Finding the pressure that gives Ag3Au7Sn2Bi3 (P3m1) the wanted mean nearest-neighbour distance

Here's the question: at which pressure does the mean nearest-neighbour distance of Ag3Au7Sn2Bi3 (P3m1) reach 2.8347 Å, to within 0.0030 Å? We answer it with optB88-vdW calculations in SIESTA 5.4.2. Here the choice is fixed in advance: a run is possible at 0, 1.5, 3, 4.5 and 6 GPa and at no other setting.

First we try 0 GPa, which gives 2.8573 Å.

Here is the reasoning. The value is too high, and pressure usually brings the atoms closer together. Following that, we pick 3 GPa and get 2.8295 Å.

Now we've bracketed it somewhere between 0 GPa and 3 GPa. The next run is at 1.5 GPa, between the two, and gives 2.8424 Å.

That leaves us with no match. The neighbours 1.5 GPa and 3 GPa straddle 2.8347 Å without either meeting the tolerance. Closest is 3 GPa, with 2.8295 Å. If we just draw a straight line between their results, it reaches 2.8347 Å around 2.4 GPa.